### Search for the thickness of a film with (11-20) faces that gives Nb3VC2 (P3m1) a target mean nearest-neighbour distance

The question is at which thickness of a film with (11-20) faces the mean nearest-neighbour distance of Nb3VC2 (P3m1) reaches 2.0808 Å, within 0.0010 Å. Calculations with r2SCAN in the unnamed code answer it. Calculations can be performed at 4.6, 6.2, 7.7 and 9.3 Å and at no other setting.

The first setting is 6.2 Å. It yields 2.0621 Å.

This value is too low. One run does not show which way to go. A second run is therefore made at 9.3 Å. It gives 2.0806 Å.

The target of 2.0808 Å is met within the tolerance. The search stops here.